Among 11 crystals that contain phosphorus, which one has a band gap of 1.88 eV, to within 0.08 eV? Each candidate is calculated in turn with SCAN, using VASP. Structural relaxation was done beforehand, with r2SCAN.

Each candidate is listed below together with its mean atomic mass, which is known in advance.

| candidate | structure | mean atomic mass (u) |
|---|---|---|
| Au2As2P | C2/m | 115.0 |
| AlP | zinc blende | 29.0 |
| AlIn3Sb2P2 | Amm2 | 84.6 |
| AlIn4As2P3 | R3m | 72.9 |
| Hg2GeSnAs2P2 | C2 | 100.5 |
| ScP2S4I | P4/mmm | 45.3 |
| In3SbAsP | Imm2 | 95.4 |
| AlGa2As2P | P3m1 | 57.9 |
| Ga2PN | Cm | 46.1 |
| MnFeP | P-62m | 47.3 |
| AlPO4 | C222_1 | 20.3 |

Previous work on crystals that contain phosphorus shows that a higher mean atomic mass mostly comes with a smaller band gap, which gives us a sensible order in which to try the candidates.

1. We start with In3SbAsP. Its band gap is calculated to be 0.00 eV.
2. To bring the value up, we pick a crystal with a lower mean atomic mass: AlGa2As2P, at 57.9 u. This gives 1.31 eV.
3. The last two results, joined by a straight line, point to a mean atomic mass near 41.6 u. We therefore try ScP2S4I (45.3 u), the nearest remaining candidate, and obtain 0.00 eV.
4. The result for ScP2S4I moved away from the target, against the rule of thumb, so the mean atomic mass is not all that matters. The search continues. Since the value is too low, we try AlPO4, whose mean atomic mass is lower at 20.3 u. The result is 6.23 eV.
5. To bring the value down, we pick a crystal with a higher mean atomic mass: AlP, at 29.0 u. This gives 1.93 eV.

That is within the tolerance, so the search ends here after five runs.